PBEsol calculations in the unnamed plane-wave code are used to find the biaxial strain in the (100) plane at which In3Au2PdSn6 (Cm) has a density of 8.745 g/cm³, to within 0.007 g/cm³. Calculations can be done at -1.5, -0.75, 0, +0.75 and +1.5 % only.

The first run, at +0.75 %, gives 8.629 g/cm³. The value so far is too low. Since stretching a crystal usually lowers its density, the next setting is 0 %, which gives 8.664 g/cm³.

A straight line through the last two runs reaches the target at about -1.74 %. Nearest available setting: -1.5 %, giving 8.743 g/cm³. This is within the tolerance, so the search ends.